We want to know at what biaxial strain in the (001) plane the density of Fe2CoNiB4 (Pm) comes to 7.24 g/cm³, give or take 0.01 g/cm³. To find out, we run PET-OMat-S in UPET. Calculations are limited to this set: -2, -1, 0, +1 and +2 %.

We start at 0 % and get 7.17 g/cm³.

The result so far is too low. Since stretching a crystal usually lowers its density, the next run uses -2 %, which gives 7.30 g/cm³.

Fitting a straight line to the last two points gives about -1.1 %. The closest setting we can use is -1 %, with a result of 7.23 g/cm³.

This is within the tolerance of the target, so the search stops here.